## Finding the strain along [11-20] under uniaxial stress that gives AlGaPN (P3m1) a specified density

For AlGaPN (P3m1), the strain along [11-20] under uniaxial stress is sought at which the density equals 3.700 g/cm³ within a tolerance of 0.004 g/cm³. The calculations are done with PBE in GPAW. Runs are possible at -2.4, -1.2, 0, +1.2 and +2.4 %, and at no intermediate or other setting.

The search begins at −1.2 %, where the result is 3.677 g/cm³.

The current value is too low. It is known that stretching a crystal usually lowers its density, so the search continues with −2.4 %, which yields 3.701 g/cm³.

This is within the tolerance, and the search ends here.